### Finding a crystal with a target band gap among sheets that contain gallium

We search 11 sheets that contain gallium for a band gap of 1.8 eV, allowing 0.1 eV. The band gap of each candidate is computed separately with PBEsol+D3 in SIESTA 5.4.2.

Below is the mean nearest-neighbour distance of each candidate, as obtained in earlier calculations.

| candidate | form | mean nearest-neighbour distance (Å) |
|---|---|---|
| GaS | single layer | 2.340 |
| Ga2TeSe | 3 layers | 2.500 |
| AlGa10InTe10Se2 | single layer | 2.546 |
| GaSe | single layer | 2.448 |
| GaInTe2 | turned 180°, Te over Te | 2.679 |
| Ga4SeS3 | 2 layers | 2.361 |
| Ga2SeS | turned 180°, S over Ga | 2.403 |
| Ga5InTe5Se | single layer | 2.565 |
| GaTe | 2 layers | 2.550 |
| AlGa5Te5Se | single layer | 2.529 |
| GaInS2 | single layer | 2.439 |

Earlier results for sheets that contain gallium show that those with a larger mean nearest-neighbour distance mostly have a smaller band gap. This guides the choice of candidates. The first candidate is AlGa5Te5Se, and its band gap comes out as 1.5 eV. To raise the value, the next candidate has a smaller mean nearest-neighbour distance. This is Ga2TeSe at 2.500 Å, giving 0.6 eV. Contrary to the rule of thumb, the result for Ga2TeSe is further from the target. So the mean nearest-neighbour distance does not fully determine the outcome. The search goes on. To raise the value, the next candidate has a smaller mean nearest-neighbour distance. This is GaS at 2.340 Å, giving 2.6 eV. A linear estimate from the last two results gives a mean nearest-neighbour distance of about 2.404 Å. The closest remaining candidate is Ga2SeS, at 2.403 Å, which yields 1.8 eV. This crystal falls within the tolerance and is therefore the match. The search took four runs.